**Target work function: candidates among films with (0001) faces that contain tin**

Using Quantum ESPRESSO with PBE, we calculate the work function of 12 films with (0001) faces that contain tin one by one until one comes to 4.5 eV, within 0.1 eV.

Earlier calculations already provide the mean nearest-neighbour distance for every candidate, listed here.

\begin{tabular}{lrrr}
\hline
candidate & crystal structure & film & mean nearest-neighbour distance (Å) \\
\hline
Zr2Ti9Sn(0001) & – & 7 Å, Zr at the surface & 2.8656 \\
Cu3Sn(0001) & P6\_3/mmc & 6.5 Å & 2.6550 \\
Sn3N4(0001) & P6\_3/m & 8.7 Å & 2.0312 \\
WSn2(0001) & P6\_222 & 15.0 Å & 2.8154 \\
Ti3Sn(0001) & – & 7 Å, Sn at the surface & 2.8697 \\
GeSnCl(0001) & – & 7 Å, H-capped, Cl at the surface & 2.3996 \\
Li5Sn2(0001) & R-3m & 13.2 Å & 2.8072 \\
Ti9In2Sn(0001) & – & 7 Å, In at the surface & 2.8774 \\
HfSn2(0001) & P6\_222 & 10.3 Å & 2.9545 \\
Sn2Pb3(0001) & – & 15 Å, Sn at the surface & 3.3885 \\
GeSnF(0001) & – & 7 Å, H-capped, F at the surface & 2.1269 \\
GeSnBr(0001) & – & 7 Å, H-capped, Br at the surface & 2.5023 \\
\hline
\end{tabular}

For films with (0001) faces that contain tin, earlier results link a larger mean nearest-neighbour distance to a smaller work function in most cases. Candidates are picked with this in mind. Starting with Ti3Sn(0001), we obtain 4.2 eV. This is too low, so the next candidate has a smaller mean nearest-neighbour distance: Li5Sn2(0001), with 2.8072 Å. It gives 3.4 eV. Against the rule of thumb, Li5Sn2(0001) took the value further from the target. The mean nearest-neighbour distance alone does not decide the outcome, and we go on. To raise the value, the next candidate has a smaller mean nearest-neighbour distance. This is GeSnCl(0001) at 2.3996 Å, giving 6.2 eV. A straight line through the last two results puts the target at a mean nearest-neighbour distance of about 2.6471 Å. Of the remaining candidates, Cu3Sn(0001) comes nearest (2.6550 Å), and it gives 4.5 eV. That meets the target of 4.5 eV within the tolerance. The search ends here, after four runs.